**Finding the strain along [100] under uniaxial stress that gives TiGeO4 (P2_1/c) a target density**

The aim of this search is to find the strain along [100] under uniaxial stress at which the density of TiGeO4 (P2_1/c) reaches 5.25 g/cm³, within 0.01 g/cm³. Each run is a rigid-ion Morse calculation in LAMMPS 22 Jul 2025. Calculations are possible at -4.5, -3, -1.5 and 0 %. Settings in between these values are not covered.

The starting point is -3 %, and the result there is 5.22 g/cm³. A result that is too low can be corrected with a known relation, namely that stretching a crystal usually lowers its density. Following it, the search continues at -4.5 %, which gives 5.25 g/cm³. The search is complete after two runs, because this value is within the tolerance.